Searching crystals of space group Pm-3m for a given Young's modulus

Which of 8 crystals of space group Pm-3m has a Young's modulus of 197 GPa, within 4 GPa? To answer this, the candidates are calculated one at a time with PBE in GPAW. The following table collects known values. It lists the mean nearest-neighbour distance of each candidate, as found in earlier calculations.

| candidate | mean nearest-neighbour distance (Å) |
|---|---|
| Ca3SbN | 2.638 |
| Mg8SiSn3 | 2.851 |
| Ti3TaC4 | 2.189 |
| Sc3PbC | 2.467 |
| Sc3AlC | 2.440 |
| Sc3AlSi | 2.691 |
| Sc3SnC | 2.451 |
| Sc3AlGe | 2.716 |

Among crystals of space group Pm-3m, the mean nearest-neighbour distance and the Young's modulus mostly move in opposite directions. So a larger mean nearest-neighbour distance points to a lower Young's modulus. This guides the next choice. First, Sc3AlSi is calculated. The result is 100 GPa. The result is too low. The next candidate is Sc3PbC, with a smaller mean nearest-neighbour distance of 2.467 Å. It gives 184 GPa. On a straight line through the last two points, the target lies at a mean nearest-neighbour distance of about 2.432 Å. Sc3AlC, with 2.440 Å, is nearest among those left. Its result is 199 GPa. The value is close enough to 197 GPa. This crystal is therefore the answer.